### Which strain along [001] under uniaxial stress gives La4NiO8 (Cmmm) the wanted volume per atom

The target is a volume per atom of 13.934 Å³ for La4NiO8 (Cmmm), with a tolerance of 0.004 Å³. The setting varied is strain along [001] under uniaxial stress. Each run is a PET-OMat-S calculation in UPET 0.3.1. The choice of setting is limited to -1, -0.5, 0, +0.5 and +1 %.

Starting at 0 % gives a value of 13.954 Å³.

The value so far is too high. It is known that stretching a crystal usually gives it more volume. The next setting is therefore −0.5 %. It gives 13.932 Å³.

This lies close enough to the target of 13.934 Å³. The search stops after two runs.

Interpolation between the runs puts an exact value of 13.934 Å³ at about −0.455 %.